# Finding the biaxial strain in the (001) plane that gives SiO2 (rutile) the wanted strain normal to the plane

We look for the biaxial strain in the (001) plane that gives SiO2 (rutile) a strain normal to the plane of 0.17 %, within 0.04 %. Each run is a non-SCC DFTB calculation in DFTB+. The available settings are -2, -1, +1 and +2 %. No other values can be used.

The first run is at +2 %. It gives -0.38 %.

So far the result is too low. We use a known fact here: a crystal that is stretched in a plane usually gets thinner across it. This points to +1 %, which gives -0.19 %.

We draw a straight line through the last two results. It meets the target at about -0.9 %. We run at -1 %, the closest setting we have, and get 0.19 %.

This is within the tolerance, so the search ends.